Among 11 crystals that contain tantalum, one with an elastic constant C44 of 139.4 GPa, within 6.0 GPa, was sought by calculating candidates in sequence with the unnamed code and PBEsol.

Earlier calculations give the formation energy for every candidate, as shown below.

```
candidate   structure  formation energy (eV/atom)
Ta2RuW         P4/mmm                       -0.27
TaSiC2            R3m                        0.09
TaSi2          P6_222                       -0.58
TiTaSi2          R-3m                       -0.31
Ta6V7            R-3m                       -0.07
TiTaMo2          P4mm                       -0.09
LiTa2AgSe6         R3                       -0.57
HfTa2C3        I4/mmm                       -0.80
Ta2Nb4C3        P-3m1                       -0.59
TaMo2CN2        P-6m2                       -0.73
Ta8Co          I4/mmm                       -0.02
```

Among crystals that contain tantalum, a higher formation energy has mostly gone with a lower elastic constant C44 in earlier results. This guided the choice of candidates.

1. I began with Ta2RuW, which gave 97.6 GPa.
2. As the result was below the target, the next candidate needed a lower formation energy. TaSi2, with -0.58 eV/atom, gave 141.7 GPa.

This crystal is the one that was sought, and the search ended after two runs.